# A search for band gap among crystals that contain aluminium

Among 8 crystals that contain aluminium, which one reaches a band gap of 0.42 eV, within 0.07 eV? Calculations with r2SCAN in GPAW go through them one at a time. The structures used here had been relaxed beforehand with a different method, rev-vdW-DF2.

The mean atomic mass of each candidate is already known and is listed below.

| candidate | mean atomic mass (u) |
|---|---|
| AlGe2SbSe5 (P3m1) | 77 |
| NbAlTe4 (I222) | 105 |
| AlBCO (P3m1) | 16 |
| AlGa2BN4 (P-6m2) | 29 |
| AlGe2SbTe5 (P3m1) | 104 |
| AlBN2 (P-62m) | 16 |
| Al2Ge2Te5 (P-3m1) | 93 |
| AlGe2SbS5 (P3m1) | 50 |

Previous results for crystals that contain aluminium point to a simple pattern. Where the mean atomic mass is higher, the band gap is mostly smaller, and the search follows that. The search opens with Al2Ge2Te5, and the result is 0.00 eV. That is too low, so a crystal with a lower mean atomic mass is next: AlGe2SbSe5, whose mean atomic mass is 77 u. It gives 0.39 eV. This is the crystal we were looking for, found after two runs.